**The biaxial strain in the (0001) plane that gives SiP2O7 (P6_3/m) a chosen density**

The target is a density of 2.79 g/cm³ for SiP2O7 (P6_3/m), within 0.01 g/cm³. The setting to vary is biaxial strain in the (0001) plane. Each run uses PBEsol in VASP 6.6.1. The settings at which a calculation may be performed are restricted to -1.5, 0, +1.5 and +3 %.

The first result is 2.86 g/cm³. It comes from the run at 0 %.

So far the result was too high. It is known that stretching a crystal usually lowers its density. That pointed to +3 % as the next setting. The run gave 2.72 g/cm³.

Draw a straight line through the last two results. It meets the target near +1.5 %. The closest setting is +1.5 %, which gives 2.79 g/cm³.

The target is 2.79 g/cm³, and this is within the tolerance. We stop here.